This search looked for the biaxial strain in the (0001) plane that brought the minimum direct gap of SrSb2O6 (P-31m) to 5.230 eV, with a tolerance of 0.060 eV, using GLLB-SC in GPAW 26.7.0. The geometries had been relaxed with a different method, PBE, prior to these calculations. The set of settings at which runs could be made was restricted to -1.5, 0, +1.5 and +3 %.

At 0 %, the first run gave 5.648 eV.

As the value exceeded the target and one run could not show the direction, a second run was made at +3 %. It returned 4.804 eV.

From the last two runs, a linear estimate placed the target near +1.5 %. The nearest available setting, +1.5 %, gave 5.233 eV.

The tolerance was met at this point, and the search ended.

The runs are tabulated below in the order in which they were performed.

```
strain (%)  minimum direct gap (eV)
0                             5.648
3                             4.804
1.5                           5.233
```